# Search among crystals of three elements for a given effective electron mass

Target: an effective electron mass of 0.508 mₑ, within 0.020 mₑ, among 13 crystals of three elements. Each candidate is calculated separately with PBEsol in VASP 6.6.1. The candidates and their band gap, taken from earlier calculations:

| candidate | band gap (eV) |
|---|---|
| MgBeC4 (Cmmm) | 1.8 |
| AlInS3 (R-3) | 1.5 |
| Cd3HgS4 (P-4m2) | 0.6 |
| Ca2MgTe3 (Cc) | 2.7 |
| CsK3H4 (Pm-3m) | 2.3 |
| MgZn2O3 (Imm2) | 1.4 |
| TiHgO3 (R-3c) | 1.4 |
| Mg3Se2S (P-3m1) | 1.9 |
| ZrHf3O8 (I-42m) | 4.4 |
| SrCaO2 (R-3m) | 3.2 |
| B4SbP3 (P-43m) | 0.8 |
| CaY2Se4 (spinel) | 2.0 |
| Ga3AlN4 (Pm) | 2.4 |

Among crystals of three elements, a larger band gap mostly goes with a larger effective electron mass, according to earlier results. The choice of the next candidate follows this trend.

First, Cd3HgS4 is calculated, giving 0.072 mₑ. Below target, so the next choice is Ca2MgTe3, with a larger band gap of 2.7 eV. It yields 0.263 mₑ. The result is too low. ZrHf3O8, with a larger band gap of 4.4 eV, follows and gives 0.807 mₑ. A straight line through the last two results puts the target at a band gap of about 3.5 eV. Of the remaining candidates, SrCaO2 comes nearest (3.2 eV). It gives 0.520 mₑ. This is within the tolerance of the target, so this crystal is the one sought.